The question is which share of Al replaced by In gives AlF3 (ReO3 type) a shear modulus of 56.66 GPa, within 2.00 GPa. It is answered by calculations with PET-MAD-S 1.6, carried out in UPET. Calculations are available only at the following settings: 0, 33.3, 66.7 and 100 %.

Starting at 0 %, the result is 76.85 GPa. The search proceeds to 66.7 % and obtains 45.25 GPa. This follows from the first run, made at the edge of the range, having returned too high a value, which left only one side to explore.

Drawing a straight line through the last two results gives about 43 % for the target. The run is made at 33.3 %, the nearest available setting, and yields 57.58 GPa. That is close enough to 56.66 GPa, and no further runs are made. In total three runs were needed.